We want to find the biaxial strain in the (10-10) plane at which Al3InO6 (R3) has a density of 5.106 g/cm³, give or take 0.010 g/cm³. The runs use PET-MAD-S 1.6+D3(BJ) in UPET 0.3.1. Keep in mind that calculations can be run only at -1.5, -0.75, 0, +0.75 and +1.5 %, so the answer has to be one of these settings.

The search begins at −1.5 %, with a result of 5.288 g/cm³. The result so far is too high, and stretching a crystal usually lowers its density. On that basis the search continues with −0.75 %, which returns 5.235 g/cm³. A straight line through the last two runs reaches the target at about +1.08 %. The nearest available setting is +0.75 %, which gives 5.128 g/cm³. The last step went the right way but not far enough, so we go on to +1.5 %. It gives 5.076 g/cm³. Neither +0.75 % nor +1.5 % gives a result within the tolerance, although the target of 5.106 g/cm³ lies between them and they are adjacent among the available settings. The closer of the two is +0.75 %, with 5.128 g/cm³. Drawing a straight line between their results gives an estimate of about +1.07 % for the target.